This search looked for the strain along [001] under uniaxial stress at which MgSiO3 (C2/c) had a uniaxial stress of 3.8 GPa, within 0.4 GPa. All runs used PBE in VASP. Calculations were possible only at -2, -1, +1 and +2 %, so the search was restricted to these settings.

We started at -1 %, which gave -1.8 GPa.
The result was too low, and it is known that more stretching needs more tensile stress. The search therefore moved to +2 %, which gave 3.6 GPa.
That result was close enough to 3.8 GPa, so the search stopped after two runs.